# Crystals that contain zinc: selection by longitudinal speed of sound

For 13 crystals that contain zinc, the question is which one reaches a longitudinal speed of sound of 5.74 km/s within 0.10 km/s. One candidate after another is calculated with PBEsol, using VASP 6.6.1. The following table lists the mean nearest-neighbour distance of each candidate, known from earlier calculations.

```json
[
  {"candidate": "ZnCd3Se4 (Pm)", "mean nearest-neighbour distance (Å)": 2.54},
  {"candidate": "ZnCu2SiSe4 (I-42m)", "mean nearest-neighbour distance (Å)": 2.35},
  {"candidate": "ZnBeSe2 (P-4m2)", "mean nearest-neighbour distance (Å)": 2.30},
  {"candidate": "Mg2ZnCd2Te5 (R3m)", "mean nearest-neighbour distance (Å)": 2.74},
  {"candidate": "ZnSnSb2 (I-42d)", "mean nearest-neighbour distance (Å)": 2.68},
  {"candidate": "ZrZn2Ga (P4/mmm)", "mean nearest-neighbour distance (Å)": 2.80},
  {"candidate": "CaZnC2O6 (R-3)", "mean nearest-neighbour distance (Å)": 1.48},
  {"candidate": "Zn3CdO4 (I-42m)", "mean nearest-neighbour distance (Å)": 2.00},
  {"candidate": "ZnBe3Te4 (P-43m)", "mean nearest-neighbour distance (Å)": 2.47},
  {"candidate": "Zn2CdTeS2 (P3m1)", "mean nearest-neighbour distance (Å)": 2.43},
  {"candidate": "HfZn2GeO6 (R3)", "mean nearest-neighbour distance (Å)": 1.94},
  {"candidate": "Li2Zn (P6/mmm)", "mean nearest-neighbour distance (Å)": 2.57},
  {"candidate": "MgZnCd2O4 (P-4m2)", "mean nearest-neighbour distance (Å)": 2.04}
]
```

Previous results show a trend within crystals that contain zinc: a larger mean nearest-neighbour distance mostly goes with a lower longitudinal speed of sound. The search uses this to choose. For the first candidate, Li2Zn, the longitudinal speed of sound comes out as 4.48 km/s. A smaller mean nearest-neighbour distance is needed after this low result, and MgZnCd2O4, at 2.04 Å, is calculated next, giving 5.22 km/s. The value is below the target. Moving to a smaller mean nearest-neighbour distance, the search turns to HfZn2GeO6 (1.94 Å), which gives 6.69 km/s. From a straight line through the two latest points, a mean nearest-neighbour distance of about 2.00 Å is expected to meet the target. Next comes Zn3CdO4, whose mean nearest-neighbour distance of 2.00 Å is the closest available, with a result of 5.40 km/s. The search ended without a match. Based on the results gathered and the rule that guided the search, the wanted crystal was expected to have a mean nearest-neighbour distance between 1.94 Å and 2.00 Å, yet none of the untried candidates fell within that range. The closest result was that of Zn3CdO4, at 5.40 km/s.